Search over biaxial strain in the (110) plane for the wanted volume per atom of NiSi3P4 (I-42m)

For NiSi3P4 (I-42m), we are looking for the biaxial strain in the (110) plane that gives a volume per atom of 17.063 Å³ within 0.030 Å³. Each run is a PBEsol calculation in VASP 6.6.1. Only -0.75, 0, +0.75 and +1.5 % are open to us as settings for the runs.

The first run, at 0 %, gives 17.248 Å³.
Our current value is too high, and stretching a crystal usually gives it more volume. That tells us which side to search, so the next setting was -0.75 %, giving 17.077 Å³.
That is within the tolerance, so the search ends here after two runs.